We want to find the share of Sr replaced by Ca at which SrSe (rock salt) has a transverse speed of sound of 2.75 km/s, give or take 0.02 km/s. To find it, we run PET-OMAD-S in UPET 0.3.1. Runs exist for 0, 25, 75 and 100 %. Those are the only settings we can pick from.

So first we try 25 %. That gives 2.53 km/s. We're below the target, and from one run we can't see which way to go. The next run, at 75 %, gives 2.75 km/s. Since this is within the tolerance of the target value, there is no need for another run.